The goal is an elastic constant C12 of 30 GPa, within 1 GPa. The candidates are 9 crystals that contain bromine. We calculate them one after the other with MACE-MPA-0, using MACE 0.3.16.

Earlier calculations provide one more number per candidate, the mean nearest-neighbour distance. See the table.

| candidate | structure | mean nearest-neighbour distance (Å) |
|---|---|---|
| KPbBr3 | cubic perovskite | 3.24 |
| Hg2SbBr | P3m1 | 2.90 |
| Rb2Li2Br2O | I4/mmm | 2.63 |
| KBa2BrO6 | Fm-3m | 2.12 |
| Ti2BrN | P-6m2 | 2.34 |
| Na3CuBr4 | P-43m | 2.64 |
| LiCrAsBr | P3m1 | 2.62 |
| Ta4BrN | P4mm | 2.51 |
| Na3LiBr4 | P-43m | 2.70 |

Which candidate comes next? For crystals that contain bromine, earlier results help. A larger mean nearest-neighbour distance there mostly means a lower elastic constant C12. The first candidate is Na3LiBr4. The calculation gives 14 GPa. This falls short. We try Ta4BrN, with a smaller mean nearest-neighbour distance of 2.51 Å. It gives 51 GPa. A straight line through the last two results reaches the target at a mean nearest-neighbour distance of about 2.62 Å. The nearest remaining candidate is LiCrAsBr, with 2.62 Å. We get 30 GPa. For LiCrAsBr we get 30 GPa. This is close enough to 30 GPa, so we stop here.